To find which of 9 scandium vacancies has a defect formation energy of 5.35 eV within 0.40 eV, I calculated the defect formation energy for one candidate at a time with PBE in GPAW 26.7.0.

For each candidate, the outward shift of the neighbours is known from earlier work. The table lists them.

| candidate | crystal structure | defect | mean outward shift of neighbours (Å) |
|---|---|---|---|
| Sc3Ga8Au3 | Immm | Sc vacancy (18-fold site), cell of 27 atoms | -0.01 |
| Sc2MnSe4 | spinel | Sc vacancy, cell of 27 atoms | 0.07 |
| ScGaS3 | – | Sc vacancy, sheet, cell of 34 atoms | 0.00 |
| NaScO2 | R-3m | Sc vacancy, cell of 27 atoms | 0.22 |
| ScAlN2 | P-4m2 | Sc vacancy, cell of 31 atoms | 0.18 |
| ScTaO4 | Cmmm | Sc vacancy, cell of 23 atoms | 0.13 |
| ScNbB2 | Pmc2_1 | Sc vacancy, cell of 31 atoms | 0.03 |
| ScTaB4 | Pmmm | Sc vacancy, −1.5% biaxial strain in the (001) plane, cell of 23 atoms | -0.02 |
| LiScSn | half-Heusler | Sc vacancy, cell of 23 atoms | -0.86 |

What helps in picking candidates is that, for scandium vacancies, earlier results mostly pair a larger outward shift of the neighbours with a higher defect formation energy.

I started with the Sc vacancy in NaScO2, which gives 12.72 eV. We are above the target, so I chose the Sc vacancy in Sc3Ga8Au3, which has a smaller outward shift of the neighbours (-0.01 Å). The calculation gives 1.72 eV. A linear estimate from the last two results suggests an outward shift of the neighbours of about 0.07 Å. Among those left, the Sc vacancy in Sc2MnSe4 is closest with 0.07 Å. Its result is 6.02 eV. Fitting a straight line to the last two results gives an outward shift of the neighbours of about 0.06 Å. The remaining candidate closest to that is the Sc vacancy in ScNbB2 (0.03 Å), and it comes out at 4.46 eV. So the search ends without a hit. Going by the results so far and the rule that guided the search, the crystal we want should have an outward shift of the neighbours between 0.03 Å and 0.07 Å, but none of the candidates left untried falls in that window. The closest we got was the Sc vacancy in Sc2MnSe4's, at 6.02 eV, after four runs.